Candidates are calculated one after another until one has a minimum direct gap of 1.09 eV, within 0.10 eV. The pool holds 14 crystals of three elements. The method is WC in GPAW 26.7.0. Before these calculations, all structures were relaxed with PBE.

The mean atomic mass of each candidate is already known. The table lists it.

```
candidate                  mean atomic mass (u)
SiGeO4 (Pmn2_1)                           27.45
Al3InN4 (Pm)                              31.47
HfWO5 (Pm)                                63.19
YAlO3 (Cc)                                32.78
BiVO4 (I4_1/amd)                          53.99
ZrSn3S8 (R-3m)                            58.65
KInF4 (I4/mcm)                            38.32
CaSnO3 (cubic perovskite)                 41.36
CaSO4 (F-43m)                             22.69
GaIn3O6 (Cm)                              51.02
NbBiO4 (P-4m2)                            60.98
GaAlN2 (P3m1)                             31.18
GaAlN2 (R3m)                              31.18
Cd4Te3Se (P3m1)                          113.93
```

Earlier results for crystals of three elements show a trend. Those with a higher mean atomic mass mostly have a smaller minimum direct gap. This guides the choice of candidate.

Candidate one is KInF4. The calculated value is 3.21 eV. The value is too high. The search moves to a higher mean atomic mass. For HfWO5, with 63.19 u, the result is 0.60 eV. If the last two results are joined by a straight line, the target corresponds to a mean atomic mass of roughly 58.52 u. Among those not yet calculated, ZrSn3S8 (58.65 u) is nearest, and the result is 0.58 eV. The result for ZrSn3S8 moved away from the target. This runs against the rule of thumb. So the mean atomic mass is not all that counts. The search goes on. A result that is too low calls for a lower mean atomic mass. The candidate GaIn3O6 has 51.02 u. It yields 1.04 eV. This crystal is the one that was looked for.